Using PBEsol in VASP 6.6.1, we search for the thickness of a film with (11-20) faces that gives TiAl2Co (R3m) a work function of 3.87 eV, within 0.02 eV. The choice is limited to 4.3, 5.7, 7.1 and 8.5 Å, because runs were possible only at these settings.

The first run, at 8.5 Å, gives 3.58 eV.

With the first run at the limit of the range and its value too low, only the settings on the far side were left to try. 7.1 Å came next and gave 3.88 eV.

This meets the target within the tolerance, which ended the search.